## Screening films with (110) faces for a specified ionisation energy

Sought: one of 13 films with (110) faces with an ionisation energy of 6.169 eV, within 0.200 eV. Candidates are calculated one at a time with LDA in VASP. The crystal structures had been relaxed with r2SCAN before these calculations.

The table gives the band gap of every candidate from earlier calculations.

\begin{tabular}{lrrr}
\hline
candidate & crystal structure & film & band gap (eV) \\
\hline
MgZnO2(110) & P4/mmm & 8.5 Å & 1.276 \\
AlGa2As3(110) & Cmc2\_1 & 11.8 Å & 1.214 \\
SnPbTe2(110) & P4/mmm & 12.7 Å & 0.717 \\
TaAlO4(110) & I4\_1md & 4.6 Å & 3.817 \\
GaAs(110) & zinc blende & 10.0 Å & 0.703 \\
ScAlN2(110) & P4/mmm & 10.7 Å & 1.187 \\
SiO2(110) & rutile & 8.9 Å & 3.592 \\
BAs(110) & zinc blende & 15.2 Å & 0.217 \\
Si3Sn(110) & C2/m & 11.6 Å, H-capped & 1.075 \\
BeSe(110) & zinc blende & 20.1 Å & 2.168 \\
ZnS(110) & zinc blende & 7.7 Å & 2.341 \\
HfSnS4(110) & Imma & 10.3 Å & 1.065 \\
Li2VO2F(110) & C2/m & 7.9 Å & 0.441 \\
\hline
\end{tabular}

The choice is guided by earlier results for films with (110) faces: a larger band gap usually comes with a higher ionisation energy.

1. The search starts with AlGa2As3(110), which gives 5.307 eV.
2. The value falls short of the target, so the next candidate has a larger band gap. BeSe(110), at 2.168 eV, gives 6.089 eV.

This is within the tolerance, and the search stops at this crystal after two runs.